Matching a target Fermi velocity within a set of crystals of space group P4/mmm

In this example we have 9 crystals of space group P4/mmm and want to find one whose Fermi velocity is 3.2 ×10⁵ m/s, within 0.1 ×10⁵ m/s. The Fermi velocity is calculated for one candidate at a time, using LDA in GPAW 26.7.0. The geometry of each crystal was taken from a previous relaxation, which used PBE as its method.

The table below gives the mean atomic mass of each candidate, a value we already know before the search begins.

<table>
<tr><th>candidate</th><th>mean atomic mass (u)</th></tr>
<tr><td>HfCrN2</td><td>65</td></tr>
<tr><td>MnNi</td><td>57</td></tr>
<tr><td>Fe3Co</td><td>57</td></tr>
<tr><td>HfTiN2</td><td>64</td></tr>
<tr><td>AlCo2Mo</td><td>60</td></tr>
<tr><td>MnPt</td><td>125</td></tr>
<tr><td>FePt</td><td>125</td></tr>
<tr><td>Fe2CoNi</td><td>57</td></tr>
<tr><td>MnPd</td><td>81</td></tr>
</table>

We can let earlier results guide the search. Among crystals of space group P4/mmm, those with a higher mean atomic mass have mostly also shown a higher Fermi velocity.

A first calculation for AlCo2Mo gives 3.7 ×10⁵ m/s. This is too high, so we next try a crystal with a lower mean atomic mass: MnNi, whose mean atomic mass is 57 u. It gives 3.2 ×10⁵ m/s. So this is the crystal we were looking for, with a result close enough to 3.2 ×10⁵ m/s. The search took two runs.